Our question concerns In4AsP3 (P-43m): for which share of P replaced by N is its bulk modulus equal to 74.1 GPa, within a tolerance of 2.0 GPa? We answer it by calculation, using UPET with PET-MAD-S 1.6. The available settings are limited to 0, 33.3, 66.7 and 100 %, and the answer must be sought among these.

We begin at 66.7 % and obtain 88.5 GPa. Because the value is too high and one run gives no sense of direction, we make a second run, at 33.3 %. This gives 75.3 GPa. This is within the tolerance of the target, so the search ends here after two runs.